Which of these 8 films that contain scandium has an ionisation energy of 4.1 eV, within 0.1 eV? I calculated the ionisation energy with HSE03 in VASP 6.6.1, one candidate at a time. I used structures that had already been relaxed with r2SCAN.

The band gap of each candidate is already known from earlier calculations, and I list it in the table below.

```
candidate       crystal structure   film  band gap (eV)
Sc3AlN4(010)                 C2/m  4.6 Å           1.13
Sc4AlN5(010)                 Immm  8.9 Å           1.24
Sc5InN6(100)                 C2/m  9.6 Å           1.38
ScGaN2(11-20)                P3m1  6.7 Å           2.74
ScOF(010)                  P2_1/c  7.7 Å           3.32
Sc3InN4(100)               I4/mmm  4.5 Å           2.04
YScN2(010)                   C2/m  5.0 Å           0.41
ScCuTe2(11-20)               P3m1  8.5 Å           1.60
```

The choice follows a trend seen earlier among films that contain scandium, where a larger band gap mostly goes with a higher ionisation energy.

1. First candidate: YScN2(010), with 3.0 eV.
2. Too low. I moved to Sc3InN4(100), whose band gap is larger at 2.04 eV, and got 4.3 eV.
3. A straight line through the last two results puts the target at a band gap of about 1.79 eV. The nearest candidate left is ScCuTe2(11-20) (1.60 eV), and it gives 5.3 eV.
4. ScCuTe2(11-20) broke the rule of thumb, moving away from the target, so band gap is only a rough guide. The search continued. To bring the value down I chose Sc4AlN5(010), with a smaller band gap (1.24 eV). It gives 4.1 eV.

This crystal fits the target within the tolerance, and I stopped the search after four runs.